Here the share of Sc replaced by Al serves as the setting to be tuned. The goal is a longitudinal speed of sound of 6.0 km/s for ScNi (CsCl type), within 0.1 km/s, as calculated with PBEsol in VASP. The available runs cover the settings 0, 33.3, 66.7 and 100 %. No other setting can be run.

At 100 %, the result is 6.8 km/s.

The first run was made at an extreme setting. Its result was too high. This left only the settings on one side as candidates. The next choice was 66.7 %, which gave 6.3 km/s.

Following a straight line through the two latest results, the target should lie near 47 %. The run is made at 33.3 % and yields 6.0 km/s.

The result meets the target of 6.0 km/s within the tolerance. No further run is needed, and the search ends after three runs.